The ionisation energy of BeTe (zinc blende) depends on the thickness of a film with (110) faces. We seek the setting that gives 5.33 eV, within 0.01 eV, using calculations with PBEsol in Quantum ESPRESSO. Only the settings 6, 7.9, 9.9 and 11.9 Å may be used for runs. Intermediate values are not accessible.

The calculation at 9.9 Å, our starting point, gives 5.28 eV.

The value falls short of the target, but one run does not tell us which way to proceed. We therefore try 7.9 Å, which gives 5.33 eV. This value is close enough to 5.33 eV, and the search is complete after two runs.